Among crystals of the CdI2 type: a crystal with a specified elastic constant C12

Among 8 crystals of the CdI2 type, the task is to find a crystal whose elastic constant C12 is 15.8 GPa to within 1.0 GPa. The elastic constant C12 is calculated with LDA, in SIESTA, candidate by candidate. For each candidate, the volume per atom from earlier calculations is as follows.

| candidate | volume per atom (Å³) |
|---|---|
| PtS2 | 16.3 |
| MgBr2 | 25.2 |
| WS2 | 16.7 |
| TaS2 | 17.6 |
| MgI2 | 32.6 |
| GeSe2 | 21.8 |
| NaGe2 | 22.4 |
| MgCl2 | 21.0 |

Earlier results for crystals of the CdI2 type show that those with a larger volume per atom mostly have a lower elastic constant C12, which guides the choice.

The first candidate is TaS2, with an elastic constant C12 of 37.1 GPa. The last result is too high, so a crystal with a larger volume per atom comes next: NaGe2, at 22.4 Å³. It gives 29.7 GPa. Drawing a straight line through the last two points gives a volume per atom of roughly 31.4 Å³. Nearest among the rest is MgI2 (32.6 Å³), yielding 15.2 GPa. The result is close enough to the target, and the search among crystals stops here.